Here the search is over 11 crystals that contain selenium for a density of 5.321 g/cm³, allowing 0.100 g/cm³. The calculations are done one at a time with rev-vdW-DF2 in VASP 6.6.1. Here is the mean atomic mass of every candidate, which is already available.

```
candidate   structure  mean atomic mass (u)
ZrMoSe4          P2/m                 83.84
GaInGe2Se5       P3m1                 80.52
Al2CuGeSe5       P3m1                 65.00
HfTeSe         P6_3mc                128.35
NbW3Se8          Imm2                106.35
GeSnBi2Se5        R3m                111.57
CdPbSe2        Pmn2_1                119.39
Fe2TeSe          P4mm                 79.57
YTaSe4          P-6m2                 97.62
GeSnSe3S           Pm                 76.72
W3MoSe7S         P3m1                102.69
```

Among crystals that contain selenium, the earlier results show a trend: a higher mean atomic mass mostly comes with a higher density. This tells us where to look. First up is GeSnBi2Se5, and its density is 6.654 g/cm³. The value is above the target. A crystal with a lower mean atomic mass is needed, so I took ZrMoSe4 (mean atomic mass of 83.84 u), and it gives 6.332 g/cm³. That is too high, so the next candidate should have a lower mean atomic mass: Al2CuGeSe5, with 65.00 u. It gives 5.263 g/cm³. So this is the one, and the search ends after three runs.